**Searching among crystals that contain nitrogen for a prescribed volume per atom**

To identify which of 8 crystals that contain nitrogen reaches a volume per atom of 8.85 Å³ within 0.20 Å³, the volume per atom is calculated candidate by candidate with r2SCAN+D3(BJ) as implemented in VASP. For all candidates the mean atomic mass is available beforehand, as given below.

| candidate | structure | mean atomic mass (u) |
|---|---|---|
| Si3N4 | P-43m | 20.0 |
| PH12C6SN3 | R3m | 8.2 |
| BN | wurtzite | 12.4 |
| NdN | rock salt | 79.1 |
| TaN | zinc blende | 97.5 |
| AlN | P6_3/mmc | 20.5 |
| H11NO4 | P1 | 5.6 |
| Ta2N | CdI2 type | 125.3 |

For crystals that contain nitrogen, it is known from earlier results that the volume per atom is mostly larger where the mean atomic mass is higher. This relation served as a guide in the search.

1. The first crystal examined is TaN, and its volume per atom is 13.21 Å³.
2. The value is too high, and AlN, having a lower mean atomic mass of 20.5 u, is therefore examined. It gives 9.59 Å³.
3. To lower the result, a crystal with a lower mean atomic mass is selected: PH12C6SN3 (8.2 u). Its calculation yields 8.73 Å³.

This crystal is therefore the one that was sought, and the search was concluded after three runs.